Sought: which of 16 crystals of space group P3m1 has a Debye temperature of 269.0 K, within 20.0 K. The Debye temperature is calculated with PET-MAD-S 1.6 in UPET, one candidate at a time.

Values of mean nearest-neighbour distance from earlier calculations are given for each candidate in the table below.

| candidate | mean nearest-neighbour distance (Å) |
|---|---|
| Si5Ge6Pb | 2.43 |
| ZrHfN2 | 2.27 |
| La2InAu2Ge | 2.87 |
| Nb2Mo2CN3 | 2.18 |
| MgHg2Te2Se | 2.72 |
| VGe2B | 2.20 |
| LaScAlN3 | 2.26 |
| Al4Sb2AsP | 2.51 |
| AgAuPd2Sn | 2.69 |
| ScAlBiN3 | 2.21 |
| ZnHgSe2 | 2.53 |
| ZnCdHgS3 | 2.44 |
| Hf2TiC2N | 2.23 |
| GaIn2As2P | 2.51 |
| Zn3TeSeS | 2.43 |
| GaB2SbAs2 | 2.15 |

Earlier results for crystals of space group P3m1 show that those with a larger mean nearest-neighbour distance mostly have a lower Debye temperature. This was used to guide the choice.

The search starts with AgAuPd2Sn, for which a Debye temperature of 163.2 K is obtained. Too low. Next comes ZnHgSe2, whose mean nearest-neighbour distance is smaller (2.53 Å). Result: 189.3 K. Since the last value falls short of the target, a candidate with a smaller mean nearest-neighbour distance is chosen. Zn3TeSeS (2.43 Å) gives 277.8 K. The crystal sought has been found.